Question: at which biaxial strain in its plane does the ionisation energy of WMoTe4 (single layer) reach 5.07 eV, within 0.01 eV? Calculations with HSE06 in the unnamed plane-wave code answer it. The geometries come from an earlier relaxation with PBE. Only the following settings are available: -1.6, -0.8, 0, +0.8 and +1.6 %.

The first run is at 0 %. It gives 5.11 eV.

The result exceeds the target. To find the direction, a second run is made at -0.8 %. Result: 5.07 eV.

The result is close enough to the target 5.07 eV. No further run is needed.